We ask what thickness of a hydrogen-capped film with (11-20) faces brings the ionisation energy of SiC (wurtzite) to 5.29 eV, allowing a deviation of 0.01 eV. The answer is sought through calculations with PBEsol in Quantum ESPRESSO. Only the settings 6.2, 7.7, 9.2 and 10.8 Å are open to calculation, which means that the value in question has to be located within this fixed set.

A first calculation at 9.2 Å yields 5.08 eV. This is too low, and since a single run does not show which way to go, a second run is made at 7.7 Å. It gives 5.16 eV.

The change was in the right direction but fell short, and a run at 6.2 Å, further along, gives 5.29 eV. That is close enough to 5.29 eV, so no further run is needed.

Taken together, the runs form the sequence set out in the following table.

```
thickness (Å),ionisation energy (eV)
9.2,5.08
7.7,5.16
6.2,5.29
```